Here the aim was a minimum optical phonon frequency of 54.04 cm⁻¹, within 4.00 cm⁻¹, among 8 crystals of space group R3m that contain silicon. Each candidate was calculated in turn at the PET-OMat-S level in UPET. Below, the candidates are listed together with their bulk modulus, taken from earlier calculations.

```
candidate   bulk modulus (GPa)
TiSiC2                     172
HfSiC2                     159
V2NiPtSi2                  158
Si9C                        93
V2CoNiSi2                  180
Si5Sn2                      65
ZrMoSiC                    164
ScTaPd2Si2                 140
```

For crystals of space group R3m that contain silicon, earlier results indicate that the minimum optical phonon frequency is mostly higher where the bulk modulus is higher. This served as a guide in the search. The first candidate, V2CoNiSi2, gives a minimum optical phonon frequency of 152.75 cm⁻¹. With the value above the target, we turned to Si9C, whose bulk modulus is lower at 93 GPa, giving 85.23 cm⁻¹. Being too high, the value calls for a lower bulk modulus. For Si5Sn2, with 65 GPa, the result is 37.59 cm⁻¹. With the results in hand and the search rule applied, the wanted crystal is expected to have a bulk modulus between 65 GPa and 93 GPa. Among the candidates not yet tried, none lies in that range, and the search therefore ends here. The closest value was found for Si5Sn2, namely 37.59 cm⁻¹.